Which of the 10 crystals of four elements has a maximum zone-centre phonon frequency without LO shift of 297.11 cm⁻¹, within 20.00 cm⁻¹? We calculate the maximum zone-centre phonon frequency without LO shift of one candidate after another with PET-MAD-S 1.6+D3(BJ) in UPET 0.3.1.

For reference, the table lists the bulk modulus of each candidate, taken from earlier calculations.

| candidate | bulk modulus (GPa) |
|---|---|
| MgScSe2I (I-4m2) | 45 |
| Ga3In3Sb2N4 (Cm) | 90 |
| Al2Ga2InN5 (Cm) | 190 |
| YSc3In2N6 (Pmm2) | 190 |
| SrCa2SbN (P4/mmm) | 60 |
| MgScS2I (I-4m2) | 54 |
| Ba2SnPbF8 (P4mm) | 40 |
| Cd3Hg2Se2S3 (R3m) | 56 |
| Bi6Te3Se4S2 (C2/m) | 34 |
| Sc3Ga3WO12 (R3) | 164 |

For crystals of four elements, earlier results indicate that the bulk modulus and the maximum zone-centre phonon frequency without LO shift mostly rise together, with a higher bulk modulus going with a higher maximum zone-centre phonon frequency without LO shift. We let this guide the search.

We start with Ga3In3Sb2N4 and obtain a maximum zone-centre phonon frequency without LO shift of 618.72 cm⁻¹. Since the result is above the target, we turn to a crystal with a lower bulk modulus, namely Bi6Te3Se4S2 (34 GPa). It gives 223.48 cm⁻¹. A straight line through the last two results puts the target at a bulk modulus of about 44 GPa. Of the candidates left, MgScSe2I comes nearest with 45 GPa, and it gives 295.38 cm⁻¹. This is the crystal we were looking for, so the search ends here after three runs.